# The formation energy of crystals that contain titanium and the search for a wanted value

This section searches 12 crystals that contain titanium for one with a formation energy of -2.9458 eV/atom, to within 0.1000 eV/atom. Candidates are calculated one at a time with PBEsol in VASP.

The mean nearest-neighbour distance of each candidate, known from earlier calculations, is listed in the table below.

\begin{tabular}{lrr}
\hline
candidate & structure & mean nearest-neighbour distance (Å) \\
\hline
Zr2Ti3MoN6 & Cm & 2.113 \\
ZrTi3O8 & P2/m & 1.969 \\
LaTi2AlO6 & Pmn2\_1 & 1.923 \\
SrTi2PbO6 & Amm2 & 2.021 \\
Ti2Co2NiSi4 & P3m1 & 2.336 \\
Ti5VC6 & C2/m & 2.115 \\
Hf3Ti5N8 & P2/m & 2.133 \\
ZrTiO4 & I4\_1/a & 1.895 \\
TiAl3Ni2 & P-3m1 & 2.490 \\
Ti2VSi & P4/mmm & 2.658 \\
TiNb3N4 & R-3m & 2.159 \\
TiV2Fe3 & P-3m1 & 2.446 \\
\hline
\end{tabular}

Earlier results for crystals that contain titanium indicate that a larger mean nearest-neighbour distance mostly goes together with a higher formation energy. The choice of candidates was based on this.

As a starting point, TiNb3N4 is calculated, giving a formation energy of -1.4006 eV/atom.

This is too high, so a crystal with a smaller mean nearest-neighbour distance is tried next: ZrTiO4, whose mean nearest-neighbour distance is 1.895 Å. It gives -3.3502 eV/atom.

The last two results define a straight line that reaches the target at a mean nearest-neighbour distance of about 1.950 Å. Of the candidates not yet calculated, ZrTi3O8 (1.969 Å) is closest, and its result is -3.2011 eV/atom.

A straight line through the last two results puts the target at a mean nearest-neighbour distance of about 2.096 Å. Of the remaining candidates, Zr2Ti3MoN6 comes nearest, with 2.113 Å, and it gives -1.6655 eV/atom.

A linear estimate from the two most recent results places the target near a mean nearest-neighbour distance of 1.993 Å. Among the crystals left, SrTi2PbO6, with 2.021 Å, is closest and yields -2.8483 eV/atom.

This crystal is therefore the one that was sought, found after five runs.